Finding the thickness of a film with (110) faces at which ZrRu (CsCl type) reaches a target density of states near the Fermi level

We determine at what thickness of a film with (110) faces the density of states near the Fermi level of ZrRu (CsCl type) comes to 0.68 states/eV per atom within a tolerance of 0.01 states/eV per atom. The calculations are carried out with PBEsol in GPAW 26.7.0. The setup permits computations at 6.9, 9.1, 11.4 and 13.7 Å, and no further settings are included in the series.

The first run, at 13.7 Å, gives 0.62 states/eV per atom. With the first run placed at the outermost setting and its result below the target, every remaining candidate lies on one side. The next step is 11.4 Å, and it gives 0.68 states/eV per atom. That is close enough to the target, so the search stops at this point, having taken two runs.